# Finding the share of Au replaced by Pd that gives Au (fcc) the Young's modulus I want

The aim is to locate the share of Au replaced by Pd for which the Young's modulus of Au (fcc) comes to 77.37 GPa within 3.00 GPa, using EAM in LAMMPS. Only 0, 12.5, 62.5, 75 and 100 % are available as settings for the runs.

Starting at 12.5 %, the calculation yields 86.32 GPa. That is too high, and since a single run does not show which way to go, a second run was made at 62.5 %, giving 109.53 GPa.

The change went the wrong way, so the next run is at 0 %, on the other side. That yields 78.30 GPa. That meets the target within the tolerance, so we can stop here.